We looked for the number of layers that brings the minimum direct gap of SnSeS (P3m1) to 1.50 eV, with a tolerance of 0.03 eV, using r2SCAN+D3(BJ) in GPAW 26.7.0. Before these calculations, the crystal structures had been relaxed with PBE+D3(BJ). The runs were limited to 1, 2, 3 and 4 layers, so no other settings were available to us.

We started at 4 layers and got 1.11 eV.

The value from the first run, at the extreme setting, was too low. With only one direction left to go, we moved on to 2 layers. This run gave 1.49 eV. This is close enough to 1.50 eV, and we are done after two runs.